Calculations with PET-MAD-S 1.6 in UPET were used to find the biaxial strain in the (001) plane at which the density of TiWO4 (I-4m2) came to 7.44 g/cm³, to within 0.01 g/cm³. Runs were available for -2.25, -1.5, -0.75 and 0 %, and only for these.

The search began at -1.5 %, which gave 7.51 g/cm³. -0.75 % was run next and gave 7.44 g/cm³. It lay on the side indicated by physics, since stretching a crystal usually lowers its density and the value so far had been too high. The search ended here, since the result was within the tolerance.